The aim is to find the biaxial strain in the (001) plane at which ZrN (rock salt) reaches a Drude plasma energy of 9.10 eV, to within 0.01 eV. We use PBEsol calculations, run in the unnamed code. Calculations are only available at the following settings: -2.25, -1.5, -0.75 and 0 %.

The first run, at −0.75 %, gives 8.98 eV.

The result is too low, and with just one run the direction is unclear. We therefore try 0 %, which gives 8.94 eV.

We moved away from the target with that step, so we turn around and try −2.25 %. The result there is 9.20 eV.

The linear estimate from the last two runs is about −1.38 %. The nearest setting we can use is −1.5 %, and it gives 9.10 eV.

With that, the result is within the tolerance and the search is done.